Tuning the Fermi velocity of Ru (hcp) through the biaxial strain in the (0001) plane

To see where the Fermi velocity of Ru (hcp) comes to 6.891 ×10⁵ m/s within 0.020 ×10⁵ m/s, I varied the biaxial strain in the (0001) plane and calculated each case with PBEsol in FLEUR MaX-R8.1. The structures themselves come from an earlier relaxation with r2SCAN. I can't choose the setting freely. The runs can be done at -1.6, -0.8, 0, +0.8 and +1.6 % and at no other values.

I started at −0.8 % and got 7.015 ×10⁵ m/s. Since the value was too high and one run says nothing about the direction, I checked +0.8 % too and found 6.781 ×10⁵ m/s.

Following a straight line through the last two results, I expected the target near +0.05 %. So I tried 0 %, the nearest setting, and got 6.896 ×10⁵ m/s. This is close enough to 6.891 ×10⁵ m/s, and the search ended with that run.